Searching among crystals of space group Pmmm for a given transverse speed of sound

Among 12 crystals of space group Pmmm, we look for one whose transverse speed of sound comes to 6.3 km/s, allowing 0.1 km/s. The transverse speed of sound is obtained with PET-OMAD-S in UPET, candidate by candidate. For every candidate the mean nearest-neighbour distance is already known from earlier calculations. The table below collects these values.

```
candidate   mean nearest-neighbour distance (Å)
YVB4                                       1.97
Ta3NbC4                                    2.21
Zn2PdPt                                    2.64
YNbB4                                      2.03
Ti7TaSi8                                   2.60
LiYInP2                                    2.63
ZrHfTi2Si4                                 2.68
YSc2AlN4                                   2.17
V2SiGe                                     2.49
YTaB4                                      2.03
TiSi3O8                                    1.79
TiTaAl2                                    2.78
```

In the search that follows, one guide is the trend seen earlier for crystals of space group Pmmm: where the mean nearest-neighbour distance is larger, the transverse speed of sound is mostly lower.

Calculated first, LiYInP2 has a transverse speed of sound of 2.5 km/s.

Since the value falls short of the target, the search moves to TiSi3O8, whose mean nearest-neighbour distance of 1.79 Å is smaller. Its result is 6.3 km/s.

That matches the target of 6.3 km/s within the tolerance, so this is the crystal that was looked for.